Nb2W2TeSe2S5 (Pm) and the shear strain between [010] and [100] needed for a target mean nearest-neighbour distance

To find where the mean nearest-neighbour distance of Nb2W2TeSe2S5 (Pm) comes to 2.473 Å, within 0.001 Å, we vary the shear strain between [010] and [100] and calculate each setting with r2SCAN+D3(BJ) in VASP. Each candidate setting must come from this list: 0, +1.12, +2.25 and +3.38 %.

At 0 %, the calculation returns 2.477 Å.

The search starts at an extreme setting, and the value there is too high. That leaves only one direction to go. Setting +1.12 % comes next and yields 2.473 Å.

That is within the tolerance, so the search stops here.